The net spin moment per atom of crystals that contain lithium: picking a crystal that meets a target

Our goal is a crystal with a net spin moment per atom of 0.97 μB, allowing 0.03 μB either way. There are 10 crystals that contain lithium to choose from, and each calculation, done with PBEsol in FLEUR, covers one of them. A relaxation with PBE provided the crystal structures for these calculations.

Here is the density of states near the Fermi level of each candidate, taken from earlier calculations.

| candidate | structure | DOS within 0.2 eV of the Fermi level (states/eV per atom) |
|---|---|---|
| Li2FeTe2 | P-4m2 | 1.0 |
| Li3Fe | Cu3Au type | 1.4 |
| LiTiPbH6 | F-43m | 0.4 |
| LiCeBi | half-Heusler | 3.1 |
| K2LiFeH6 | P4/mmm | 0.5 |
| LiFeH4 | Cmmm | 0.4 |
| LiErHg2 | Heusler | 4.6 |
| LiNdHg2 | Heusler | 2.3 |
| LiSmHg2 | Heusler | 2.8 |
| Li2FeIrO4 | R-3m | 0.6 |

Earlier results for crystals that contain lithium show that those with a higher density of states near the Fermi level mostly have a larger net spin moment per atom. We use this to guide the choice. The first candidate is Li3Fe. Its net spin moment per atom comes out as 0.61 μB. This is too low, so a crystal with a higher density of states near the Fermi level is chosen next: LiSmHg2, with a density of states near the Fermi level of 2.8 states/eV per atom. It gives 1.54 μB. Drawing a straight line through the last two points, we expect the target near a density of states near the Fermi level of 1.9 states/eV per atom. The closest candidate left is LiNdHg2, at 2.3 states/eV per atom. Its result is 0.97 μB. This crystal fits the target, and the search is done.